Screening crystals of space group P-3m1 that contain silver for a chosen density of states near the Fermi level

Using PBE in CP2K, we calculate the density of states near the Fermi level of 8 crystals of space group P-3m1 that contain silver one at a time until we find one that reaches 0.36 states/eV per atom within 0.01 states/eV per atom. As a guide, the following table gives the known mean atomic mass of each candidate.

| candidate | mean atomic mass (u) |
|---|---|
| NiAgSb2 | 103 |
| LiAg2 | 74 |
| Al2CuAg | 56 |
| AgAuSn2 | 136 |
| AgPtSn2 | 135 |
| KIn2AgSe2 | 89 |
| LiGa2AgSi2 | 52 |
| LiAl2AgSi2 | 37 |

Our choice is guided by earlier results for crystals of space group P-3m1 that contain silver, in which a higher mean atomic mass mostly went along with a higher density of states near the Fermi level.

For the first candidate, Al2CuAg, the density of states near the Fermi level comes to 0.40 states/eV per atom. As the last result is too high, we pick LiAl2AgSi2, whose mean atomic mass of 37 u is lower, and find 0.16 states/eV per atom. By a linear estimate from the last two results, the target should lie at a mean atomic mass of about 53 u. The candidate left that comes nearest is LiGa2AgSi2, with 52 u, and its result is 0.22 states/eV per atom. At this point the search can go no further. The rule we have followed, together with what the calculations have shown, puts the mean atomic mass of the wanted crystal somewhere between 52 u and 56 u, yet none of the remaining candidates lies there. Of everything computed in the three runs, the value for Al2CuAg came closest, at 0.40 states/eV per atom.